Which of these 9 films with (110) faces has an electron affinity of 3.83 eV, within 0.10 eV? We calculate the electron affinity one candidate at a time, using HSE06 in VASP. Before these calculations, the structures were relaxed with PBEsol. From earlier calculations, the band gap of every candidate is known. It is listed below.

```json
[
  {"candidate": "MgF2(110)", "crystal structure": "–", "film": "10 Å, F at the surface", "band gap (eV)": 8.023},
  {"candidate": "GaAgSe2(110)", "crystal structure": "I-42d", "film": "6.3 Å", "band gap (eV)": 2.151},
  {"candidate": "BaS(110)", "crystal structure": "rock salt", "film": "20.2 Å", "band gap (eV)": 2.539},
  {"candidate": "SiC(110)", "crystal structure": "zinc blende", "film": "10.8 Å, H-capped", "band gap (eV)": 2.746},
  {"candidate": "BP(110)", "crystal structure": "zinc blende", "film": "12.8 Å", "band gap (eV)": 1.195},
  {"candidate": "SrF2(110)", "crystal structure": "fluorite", "film": "14.3 Å", "band gap (eV)": 7.124},
  {"candidate": "PbCl2(110)", "crystal structure": "fluorite", "film": "12.2 Å", "band gap (eV)": 4.265},
  {"candidate": "BeTe(110)", "crystal structure": "zinc blende", "film": "9.9 Å", "band gap (eV)": 2.236},
  {"candidate": "Cs2Ga2Br3Cl3(110)", "crystal structure": "Fmm2", "film": "11.3 Å", "band gap (eV)": 1.635}
]
```

Guide for the choice: among films with (110) faces, a larger band gap has mostly come with a smaller electron affinity in earlier results.

1. We start with GaAgSe2(110). Result: 4.22 eV.
2. The result is above target. We move to a larger band gap and pick SiC(110) (2.746 eV). Result: 2.98 eV.
3. By a straight line through the last two results, the target lies near 2.338 eV in band gap. BeTe(110) is closest at 2.236 eV. It gives 3.51 eV.

The search ends here without a match. The expected band gap lies between 2.151 eV and 2.236 eV. This follows from the data collected and the rule used to pick candidates. The untried candidates all lie outside this range. BeTe(110) came closest, with 3.51 eV.